### Looking through crystals of three elements for a set value of longitudinal speed of sound

We have 10 crystals of three elements and want the one whose longitudinal speed of sound is 6.444 km/s, give or take 0.200 km/s. Using PBE in VASP 6.6.1, we compute the longitudinal speed of sound candidate by candidate.

We start from known values. Earlier calculations give the following mean nearest-neighbour distances:

| candidate | mean nearest-neighbour distance (Å) |
|---|---|
| LiInO2 (R-3m) | 2.2320 |
| HfTaC2 (P4/mmm) | 2.2707 |
| RuTeSe (Pmn2_1) | 2.5513 |
| Nb6AuPt (Pm-3) | 2.6476 |
| ScAl5N6 (R3) | 1.9168 |
| BaMg2Bi2 (P-3m1) | 3.1053 |
| ZrTiN (Pmn2_1) | 2.1520 |
| Cs3KCl4 (Pm-3m) | 3.4740 |
| Hf5NbC6 (C2/m) | 2.2937 |
| Na2AgAs (Cmcm) | 2.8032 |

The choice is guided by earlier results for crystals of three elements, in which those with a larger mean nearest-neighbour distance mostly have a lower longitudinal speed of sound. The first candidate is ZrTiN, and its longitudinal speed of sound comes out as 7.252 km/s. Too high, so we move to a larger mean nearest-neighbour distance and try HfTaC2 (2.2707 Å), which gives 6.465 km/s. So this is the crystal we wanted, and the search ends here.